The goal is a formation energy of -3.364 eV/atom, within 0.100 eV/atom. There are 9 crystals of space group Cmcm to choose from, and each is calculated with PBE+U in VASP 6.6.1 only when needed. For every candidate, the mean atomic mass is already available:

```
candidate    mean atomic mass (u)
Tl2NiF5                     70.31
Gd3GaCo3                   102.61
La3Ni2O7                    53.84
CsLi3Gd2Te5                100.57
ScNiF5                      28.38
BaCrSi2O7                   32.50
RbZrCoF7                    36.86
GdAl2Ga2Ni                  68.23
Eu2In3Au                   140.89
```

Among crystals of space group Cmcm, earlier results show that a higher mean atomic mass mostly goes with a higher formation energy. We use this to choose the next candidate.

First, La3Ni2O7 is calculated, giving -2.839 eV/atom.

With the value above the target, RbZrCoF7 is chosen for its lower mean atomic mass of 36.86 u. It yields -3.402 eV/atom.

That is within the tolerance, so this crystal is the answer, found after two runs.